### Adjusting the pressure to set the band gap of K3Sb (P6_3/mmc)

We seek the pressure at which K3Sb (P6_3/mmc) has a band gap of 1.139 eV, to within 0.020 eV, and determine it with HSE06 calculations in PySCF. A word on the structures: they were relaxed with r2SCAN before the calculations reported here. We are restricted to the settings 0, 1.5, 3 and 4.5 GPa, since these are the only ones for which calculations can be run.

The search starts at 4.5 GPa, where the calculation gives 1.379 eV. A value that is too high at the very edge of the range leaves only one side to search. Of the settings on that side, 3 GPa comes next. It gives 1.270 eV. A straight line through the last two points meets the target at about 1.2 GPa. The nearest available setting, 1.5 GPa, yields 1.130 eV. The target of 1.139 eV is thus met within the tolerance, and the search ends.